For Al (R-3m), the share of Al replaced by Ni is sought that gives a density of 5.55 g/cm³, with a tolerance of 0.30 g/cm³. All runs use PBE in VASP. The protocol allows calculations at 0, 33.3, 50, 83.3 and 100 % and at no intermediate or further settings.

Run 1, at 83.3 %, gives 7.94 g/cm³.

This is too high. As the direction is not yet known, a second run is made at 33.3 %, giving 4.63 g/cm³.

A straight line through the last two runs reaches the target at about 47 %. The nearest available setting is 50 %, which gives 5.73 g/cm³.

This meets the target of 5.55 g/cm³ within the tolerance, and the search stops here.